# Finding the strain along [110] under uniaxial stress that gives InAs (zinc blende) a desired volume per atom

Calculations with WC in SIESTA are used to determine the strain along [110] under uniaxial stress at which InAs (zinc blende) reaches a volume per atom of 28.515 Å³, allowing a deviation of 0.010 Å³. Calculations are available only at -2.25, -1.5, -0.75 and 0 %, so the answer can be given only in terms of these settings.

At 0 %, the initial run produces 28.787 Å³.

The present value is too high. Given that stretching a crystal usually gives it more volume, the appropriate step is towards -0.75 %, and the run at that setting returned 28.704 Å³.

The last two runs, joined by a straight line, suggest that the target lies at about -2.46 %. The next run therefore uses -2.25 %, the nearest setting available, and gives 28.511 Å³.

The run at -2.25 %, with 28.511 Å³, meets the target of 28.515 Å³, and the search ends after three runs.